The question is at which strain along [010] under uniaxial stress the transverse strain of Ni2Pt2Si3Ge (Pm) reaches 0.59 %, within 0.06 %. We answer it with PBE calculations in VASP. Only -1.6, -0.8, +0.8 and +1.6 % are possible settings for a run here.

Run one, at +1.6 %: -0.61 %. The current value is too low, and a crystal that is stretched in one direction usually shrinks across it. So the next run uses -0.8 %. The result is 0.31 %.

Fit a straight line to the last two results and the target lands at roughly -1.53 %. At -1.6 %, the nearest setting, we get 0.61 %. That lands within the tolerance around the target 0.59 %, and we stop.